There are 13 crystals of space group R3c to choose from, and the one wanted has a minimum direct gap of 1.409 eV, to within 0.100 eV. Its minimum direct gap is found by calculations with WC in FLEUR, done for one candidate after another. The crystal structures used here had been relaxed beforehand with a different method, PBEsol. The mean atomic mass of each candidate is already known and is listed in the table below.

| candidate | mean atomic mass (u) |
|---|---|
| Ag3AsS3 | 70.7 |
| Au3AsS3 | 108.9 |
| AlInS3 | 47.6 |
| ScAlO3 | 24.0 |
| AlGaO3 | 28.9 |
| YInO3 | 50.3 |
| ScInO3 | 41.6 |
| SrTiO3 | 36.7 |
| GaInO3 | 46.5 |
| ZnGeO3 | 37.2 |
| LiNbO3 | 29.6 |
| LuYO3 | 62.4 |
| AlInO3 | 38.0 |

For crystals of space group R3c, previous calculations suggest that a higher mean atomic mass usually goes together with a smaller value of the minimum direct gap. The search made use of this trend.

The search starts with AlInS3, which gives 1.717 eV.

The value is too high. The next choice is therefore LuYO3, which has a higher mean atomic mass of 62.4 u, and its result is 4.226 eV.

The result for LuYO3 moved away from the target, against the rule of thumb, so the mean atomic mass is not all that counts. The search goes on from here. Since the result is above the target, a crystal with a higher mean atomic mass is chosen next. This is Au3AsS3, whose mean atomic mass is 108.9 u, and it gives 1.442 eV.

This is within the tolerance of the target, so this crystal is the one that was looked for.